# Finding the pressure that gives MgZnSn2O4 (P4/nmm) the wanted band gap

The aim is to find the pressure at which MgZnSn2O4 (P4/nmm) reaches a band gap of 1.207 eV, to within 0.010 eV. We use optB86b-vdW calculations, run in VASP 6.6.1. The crystal structures used here had been relaxed beforehand with PBE+D3(BJ). We can only run the calculation at 0, 1, 2, 3 and 4 GPa.

Our first run is at 1 GPa and gives 1.405 eV. That is too high, and one run does not tell us which way to go, so we try a second run at 0 GPa. It gives 1.417 eV. The direction was wrong. A run on the other side at 3 GPa gives 1.298 eV. That moved in the right direction, though not far enough. The next run is at 4 GPa, further on, and gives 1.209 eV. That is within the tolerance, so the search stops here.